### LiCl (wurtzite): finding the right pressure for a target mean nearest-neighbour distance

Goal for LiCl (wurtzite): find the pressure at which its mean nearest-neighbour distance reaches 2.33 Å, within 0.01 Å. We calculate this with PBE in VASP 6.6.1. The available settings are limited to 0, 1, 2, 3 and 4 GPa, and the answer must be sought among these.

Starting point 0 GPa, result 2.38 Å. With the value too high and knowing that pressure usually brings the atoms closer together, we step over to 1 GPa. That run gives 2.36 Å. The last step went the right way but not far enough, so we went on to 2 GPa. It gives 2.33 Å. That matches 2.33 Å within the tolerance. Search finished.